The aim is to find, among 14 crystals that contain magnesium, one whose elastic constant C11 is 126.0 GPa to within 8.0 GPa. Each candidate is calculated in turn with MACE-MPA-0, using MACE 0.3.16. We already have the volume per atom for all candidates from earlier calculations. Here they are:

| candidate | volume per atom (Å³) |
|---|---|
| Mg5Cd2O7 (R-3m) | 10.7 |
| KMg4As2P (P4/mmm) | 24.6 |
| Mg3Te2Se (P3m1) | 31.8 |
| Mg2Zn2SeS3 (P3m1) | 22.7 |
| MgPbS2 (P3m1) | 29.1 |
| MgSiO3 (R-3) | 9.0 |
| MgInNi2 (Heusler) | 14.8 |
| Mg3Zn2HgO6 (P3m1) | 13.1 |
| LuMgHg2 (Heusler) | 22.3 |
| LuMg2 (P6_3/mmc) | 25.4 |
| MgSnS2 (P4/mmm) | 21.9 |
| Mg3AlGaO6 (R3m) | 11.3 |
| MgCdO2 (P3m1) | 14.5 |
| Mg2Pb3As3 (P4mm) | 25.0 |

Past results for crystals that contain magnesium point the way: a larger volume per atom has mostly come with a lower elastic constant C11, and the choice follows from that. The search begins with KMg4As2P. Its elastic constant C11 is 71.0 GPa. That is too low, so a crystal with a smaller volume per atom is next: LuMgHg2, whose volume per atom is 22.3 Å³. It gives 79.0 GPa. Too low a value calls for a smaller volume per atom. The candidate MgSnS2, with 21.9 Å³, is calculated next and gives 84.8 GPa. Below the target. MgInNi2 has a smaller volume per atom, 14.8 Å³, and gives 130.1 GPa. This is the crystal we were looking for, so the search stops here.